Target: a maximum zone-centre phonon frequency without LO shift of 596 cm⁻¹, within 20 cm⁻¹. Candidates: 11 crystals that contain niobium. Method: PET-OMAD-S in UPET 0.3.1, one candidate at a time.

The mean atomic mass is already known for each candidate:

| candidate | mean atomic mass (u) |
|---|---|
| Ba2LaNbO6 (C2/m) | 60 |
| TaNb5C6 (Pmm2) | 60 |
| Ta2Nb4AsP5 (Imm2) | 80 |
| TiTaNb2 (Pmmm) | 104 |
| NbMoSi (Fmmm) | 72 |
| ZrNbC (R3m) | 65 |
| ZrTa3Nb4N8 (P3m1) | 70 |
| ScNbGa4 (F222) | 69 |
| Ti2Nb2CN3 (P4mm) | 42 |
| Nb5V2C3N4 (Imm2) | 47 |
| TaNbS5 (Pm) | 62 |

The choice follows a trend seen in earlier results for crystals that contain niobium. When the mean atomic mass is higher, the maximum zone-centre phonon frequency without LO shift is mostly lower.

The search begins with Ba2LaNbO6, which gives 725 cm⁻¹. Above the target, so we move to a higher mean atomic mass. NbMoSi has 72 u and gives 435 cm⁻¹. By a straight line through the last two points, the target lies at a mean atomic mass near 65 u. We pick ZrNbC, with 65 u. It gives 607 cm⁻¹. This is the one that was looked for. The search stops after three runs.